Using SevenNet-0 in SevenNet, we searched for the biaxial strain in the (0001) plane that brings the volume per atom of NbN (NiAs type) to 11.144 Å³, with a tolerance of 0.010 Å³. Only the settings -1, 0, +1 and +2 % were available for runs, and no values between them have been computed.

The search opened with a run at 0 %, which gave 10.952 Å³. The value obtained so far was too low, and since stretching a crystal usually gives it more volume, the search moved to +2 %, which gave 11.148 Å³.

The result matches the target of 11.144 Å³ within the tolerance, and with two runs made the search was finished. Interpolating between the runs, we estimate that exactly 11.144 Å³ would be reached at about +1.96 %.